For Sb2TeSe2 (R3m), the shear strain between [11-20] and [1-100] is sought at which the mean nearest-neighbour distance comes to 2.8937 Å (within 0.0006 Å). The runs use r2SCAN+D4 in VASP 6.6.1. The accessible settings are limited to 0, +0.75, +1.5 and +2.25 %.

The first run, at 0 %, gives 2.9064 Å. The value from the first run, taken at an end of the range, is too high. This leaves the settings on one side only, and +0.75 % comes next, giving 2.9024 Å. A linear estimate from the last two runs gives about +2.38 %. The next run uses the nearest setting, +2.25 %, and gives 2.8939 Å. This matches the target of 2.8937 Å within the tolerance, so the search ends after three runs.